# Screening crystals with the zinc-blende structure for band gap

This section identifies which of 12 crystals with the zinc-blende structure has a band gap of 0.482 eV, within 0.100 eV. The band gap is calculated for one candidate at a time with WC in FLEUR MaX-R8.1. The crystal structures were relaxed beforehand with PBEsol.

The table below lists the candidates together with their known mean atomic mass.

```
candidate  mean atomic mass (u)
InAs                         95
MnTe                         91
BeSe                         44
BN                           12
HfC                          95
SiGe                         50
BiAs                        142
TaGe                        127
GaAs                         72
ZnO                          41
SnC                          65
FeSi                         42
```

Earlier calculations on crystals with the zinc-blende structure indicate that mean atomic mass and band gap mostly move in opposite directions: a higher mean atomic mass usually accompanies a smaller band gap. The candidates are chosen accordingly.

The initial calculation, for GaAs, yields 0.353 eV. A result below the target calls for a crystal with a lower mean atomic mass. The next candidate, SiGe (50 u), gives 0.480 eV. The result matches the target of 0.482 eV within the tolerance, so this is the crystal that was looked for.